This section searches 10 crystals of space group P3m1 for a volume per atom of 10.500 Å³, within 0.300 Å³. Each candidate is calculated in turn with PET-OMat-S+D3(BJ) in UPET. The following table gives the mean atomic mass of each candidate, known beforehand.

```
candidate   mean atomic mass (u)
Ga4TeS3                    62.83
ZrHfVS6                    57.00
GaTlTeSe                  120.17
BiSbSe2                   122.17
ZrSeS                      67.42
Ga4Te3Se                   92.58
MgZn2TeSe2                 73.43
Ga2InP3                    57.86
Ga8Se5S3                   65.55
Al5GaN6                    24.06
```

Within crystals of space group P3m1, the volume per atom is mostly larger where the mean atomic mass is higher. This rule from earlier results directs the search.

1. The first candidate is BiSbSe2. Its volume per atom comes out as 28.205 Å³.
2. The target is lower than this. A lower mean atomic mass is needed. Al5GaN6, with 24.06 u, yields 10.586 Å³.

The result matches the target of 10.500 Å³ within the tolerance. The search ends with this crystal.